A survey of crystals that contain indium for a chosen minimum direct gap

Which of 12 crystals that contain indium has a minimum direct gap of 1.72 eV, within 0.06 eV? The minimum direct gap is determined for one candidate at a time with VASP using r2SCAN+rVV10. The crystal structures used here had previously been relaxed with PBE.

For all candidates the mean atomic mass is available in advance, as the following table shows.

| candidate | mean atomic mass (u) |
|---|---|
| Y2Sc2InN5 (I4/mmm) | 45.3 |
| Al8GaInAs10 (Cm) | 57.5 |
| In5AsP4 (I-4) | 77.3 |
| GaIn2AsP2 (Cm) | 72.7 |
| Sc2In3N5 (R-3m) | 50.4 |
| YIn4N5 (Immm) | 61.8 |
| GaInCdO4 (R3m) | 51.6 |
| GaIn3P4 (P-43m) | 67.3 |
| AlInO3 (P6_3/mmc) | 38.0 |
| In2Se3 (Imm2) | 93.3 |
| InAlN2 (Pna2_1) | 42.5 |
| Al8GaInP10 (Cm) | 35.5 |

The choice of candidates was guided by earlier results for crystals that contain indium, in which a higher mean atomic mass is mostly accompanied by a smaller minimum direct gap. The first candidate is In5AsP4, whose minimum direct gap comes out as 0.68 eV. Because the last value is too low, GaInCdO4 is chosen next for its lower mean atomic mass of 51.6 u, yielding 0.99 eV. Since the target is undershot, the next candidate is Al8GaInP10, whose mean atomic mass is lower at 35.5 u, and it returns 1.77 eV. The crystal thus satisfies the requirement, and the search concluded after three runs.